Which of 15 crystals that contain zirconium has a formation energy of −2.5558 eV/atom, within a tolerance of 0.1000 eV/atom? To answer this, the formation energy is computed for each candidate in turn with PBE in VASP.

Previous calculations have established the mean nearest-neighbour distance of each candidate, and these values are summarized in the table.

```
candidate      structure  mean nearest-neighbour distance (Å)
ZrSi2               Cmcm                               2.5839
ZrHfO4            P2_1/c                               2.0969
NaLi2ZrCuSe4       P-42m                               2.6034
ZrWN2                P-6                               2.1075
Sr2ZrRuO6           Pmm2                               2.1759
YZr3          Cu3Au type                               3.2767
ZrTaCoSi2          I-4m2                               2.5075
ZrSi3Ge4            P3m1                               2.4513
KLaZr2O6            Pmm2                               2.1929
ZrTiS4              Cmmm                               2.4580
BaSrZrRuO6          Pmmm                               2.1940
ZrTi2VSi4           Pmmm                               2.5902
Sc3Zr3FeTe2         Amm2                               2.8225
Zr3HfN4           P4/mmm                               2.2734
ZrHfTi2Re8          P3m1                               2.7121
```

Among crystals that contain zirconium, previous calculations indicate that a larger mean nearest-neighbour distance generally accompanies a higher formation energy. The search is directed accordingly.

Starting with ZrTi2VSi4, the calculated formation energy amounts to −0.4428 eV/atom. As the result is too high, ZrHfO4 is chosen next, its mean nearest-neighbour distance of 2.0969 Å being smaller. It produces −3.4798 eV/atom. A linear estimate based on the last two calculations gives a mean nearest-neighbour distance of approximately 2.2470 Å. The search continues with Zr3HfN4, whose mean nearest-neighbour distance of 2.2734 Å is the nearest available, and obtains −1.7585 eV/atom. Joining the last two results by a straight line indicates a mean nearest-neighbour distance of roughly 2.1916 Å for the target. The nearest remaining candidate is KLaZr2O6 (2.1929 Å), which gives −3.2214 eV/atom. A straight line through the last two results places the target at a mean nearest-neighbour distance of about 2.2295 Å. Among the remaining candidates, BaSrZrRuO6 comes nearest, with 2.1940 Å, and gives −2.5474 eV/atom. With this value the search is complete, as this crystal meets the requirement.